Screening Debye temperatures of crystals that contain gallium

Using WC in SIESTA, candidates from 10 crystals that contain gallium are calculated one after the other until one has a Debye temperature within 20.0 K of 221.6 K. Known volumes per atom of the candidates, taken from earlier calculations:

| candidate | volume per atom (Å³) |
|---|---|
| Al2GaInSe6 (R3) | 22.3 |
| Ga2AsP (P3m1) | 21.8 |
| Ga4Sb3P (P-43m) | 26.8 |
| GaAs (zinc blende) | 23.2 |
| GaInHgTe4 (I-4) | 32.8 |
| ScGaO3 (R-3c) | 11.5 |
| Ga2SbAs (P3m1) | 26.2 |
| Y2GaN3 (I4/mmm) | 13.2 |
| GaCuTe2 (I-42d) | 27.6 |
| AlGa2 (fluorite) | 19.6 |

Previous data on crystals that contain gallium link a larger volume per atom to a lower Debye temperature in most cases, and that steers which candidate comes next.

GaInHgTe4 is calculated first and gives 164.9 K.

With the value too low, GaCuTe2 comes next for its smaller volume per atom of 27.6 Å³, and it gives 230.4 K.

That meets the target: GaCuTe2 comes out at 230.4 K. Total: two runs.